We look among 12 crystals that contain fluorine for one with a refractive index at 589 nm with excitons of 1.870, within 0.020. The refractive index at 589 nm with excitons is calculated for one candidate at a time, with HSE06+BSE in VASP 6.6.1. The structures come from an earlier relaxation with HSE06+D3.

The known mean atomic masses of the candidates are as follows.

<table>
<tr><th>candidate</th><th>mean atomic mass (u)</th></tr>
<tr><td>AsNF2 (Cmc2_1)</td><td>32</td></tr>
<tr><td>AsOF (Cc)</td><td>37</td></tr>
<tr><td>PNF2 (Cmc2_1)</td><td>21</td></tr>
<tr><td>PbH3F (Pnma)</td><td>46</td></tr>
<tr><td>H3CF (P2_1/c)</td><td>7</td></tr>
<tr><td>CF4 (C2/c)</td><td>18</td></tr>
<tr><td>GeF4 (C2/c)</td><td>30</td></tr>
<tr><td>SiF4 (C2/c)</td><td>21</td></tr>
<tr><td>GeH3F (P2_1/c)</td><td>19</td></tr>
<tr><td>AsPN2F4 (Cm)</td><td>26</td></tr>
<tr><td>SiH3F (P2_1/c)</td><td>10</td></tr>
<tr><td>SnF4 (C2/c)</td><td>39</td></tr>
</table>

This trend holds for crystals that contain fluorine in earlier results: a higher mean atomic mass mostly means a higher refractive index at 589 nm with excitons. It guides the next choice.

The first candidate is H3CF. Its refractive index at 589 nm with excitons comes out at 1.452.

Since the value is too low, we try AsNF2. Its mean atomic mass of 32 u is higher. The result is 1.776.

A linear estimate from the last two results points to a mean atomic mass near 39 u. The closest remaining candidate is SnF4 (39 u). Its result is 1.683.

The result for SnF4 moved away from the target, against the rule of thumb. So mean atomic mass is not all that counts. The search goes on. Since the value is too low, we try PbH3F. Its mean atomic mass of 46 u is higher. The result is 1.880.

This crystal matches the target of 1.870. No further candidates are needed.